Among 9 crystals that contain selenium, the one with a minimum optical phonon frequency of 74 cm⁻¹, within 2 cm⁻¹, is sought. The minimum optical phonon frequency is calculated with LDA in VASP 6.6.1 for one candidate at a time. The candidates are listed below together with their mean atomic mass, which is known beforehand.

| candidate | structure | mean atomic mass (u) |
|---|---|---|
| Al2SeS | R3m | 41.2 |
| HgCdSe2 | P-4m2 | 117.7 |
| MgPbSe2 | P3m1 | 97.4 |
| TlBiTeSe | R3m | 155.0 |
| Pb2SeS | P4/mmm | 131.4 |
| CsKCdSe2 | P-4m2 | 88.5 |
| MgSe | wurtzite | 51.6 |
| TaSeN | P2_1/c | 91.3 |
| Zn3Hg2Te4Se | Imm2 | 118.7 |

Among crystals that contain selenium, earlier results show that the minimum optical phonon frequency is mostly lower where the mean atomic mass is higher. The candidates are chosen with this in mind. The calculation of Zn3Hg2Te4Se is carried out first and gives 17 cm⁻¹. The last result falls short of the target. A candidate with a lower mean atomic mass is therefore calculated: Al2SeS (41.2 u), which yields 73 cm⁻¹. This is within the tolerance around the target of 74 cm⁻¹, so this crystal is the one sought. The search is ended after two runs.